We search 9 crystals of space group Cm for a minimum direct gap of 1.24 eV, within 0.04 eV, and calculate the minimum direct gap for one candidate at a time with PBE+D3(BJ) in VASP.

Earlier calculations give the volume per atom of each candidate, as listed below.

```
candidate,volume per atom (Å³)
Sb6Te6Se2S,29.3
W2Mo2Te3S5,20.8
GaIn3Se4,28.1
Al2GaInSe6,23.7
BiSb3Te3Se3,29.4
AlCuI3Br,29.2
Bi3SbTe5Se,32.2
Sb4AsTe4Br,30.3
WMo4S10,17.2
```

For crystals of space group Cm, earlier results link a larger volume per atom to a smaller minimum direct gap in most cases, and this guides the choice. We start with Sb4AsTe4Br, whose minimum direct gap comes out at 0.26 eV. The value falls short of the target. We therefore try W2Mo2Te3S5, which has a smaller volume per atom of 20.8 Å³, and obtain 1.24 eV. This matches 1.24 eV within the tolerance, so the search ends here after two runs.